### Matching a target substitution energy within mercury-doped crystals

This brief looks among 15 mercury-doped crystals for one with a substitution energy of 3.0 eV, with a tolerance of 0.2 eV. Runs use PET-OMat-S+D3(BJ) in UPET, one candidate at a time.

Known changes in volume per atom from earlier calculations, one per candidate:

| candidate | crystal structure | defect | change in volume (%) |
|---|---|---|---|
| AlSb | Pa-3 | Hg-doped, cell of 32 atoms | 0.6 |
| InAgO2 | R-3m | Hg-doped, cell of 28 atoms | 1.4 |
| Na3AgO | Pm-3m | Hg-doped, cell of 35 atoms | 0.7 |
| Al2GaInP4 | Pm | Hg-doped, cell of 32 atoms | -0.1 |
| Ga3InAs4 | Amm2 | Hg-doped, cell of 32 atoms | -0.2 |
| AlGa2InAs4 | R3m | Hg-doped, cell of 48 atoms | 0.8 |
| NaLaO2 | R-3m | Hg-doped, cell of 28 atoms | 2.0 |
| ZnO | zinc blende | Hg-doped, cell of 32 atoms | 2.5 |
| Zn2Sn2SbAs3 | C2 | Hg-doped, cell of 32 atoms | 1.5 |
| AlCdAsSe | R3m | Hg-doped, cell of 28 atoms | 1.8 |
| GaAlP2 | P-4m2 | Hg-doped, cell of 32 atoms | 1.4 |
| YScInN3 | P3m1 | Hg-doped, cell of 24 atoms | 1.1 |
| AlBP2 | P-4m2 | Hg-doped, cell of 32 atoms | 0.6 |
| SrLaAlO4 | I4mm | Hg-doped, cell of 35 atoms | 5.6 |
| GaInO3 | Cm | Hg-doped, cell of 30 atoms | 2.8 |

Among mercury-doped crystals, a larger change in volume per atom has mostly gone with a higher substitution energy in earlier results. This guides which candidate I try next. The search begins with Hg-doped Al2GaInP4, with a substitution energy of 1.3 eV. That is too low, so I turn to a crystal with a larger change in volume per atom: Hg-doped AlGa2InAs4, at 0.8 %. It gives 1.3 eV. Too low. I pick Hg-doped AlCdAsSe, with a larger change in volume per atom of 1.8 %, and get 1.6 eV. Since the value falls short, I move to a larger change in volume per atom and choose Hg-doped GaInO3 (2.8 %). The result is 4.9 eV. Fitting a straight line to the last two results gives a change in volume per atom of about 2.2 %. The nearest candidate left is Hg-doped NaLaO2, at 2.0 %, which gives 3.0 eV. The result is close enough to 3.0 eV. I take this crystal as the answer.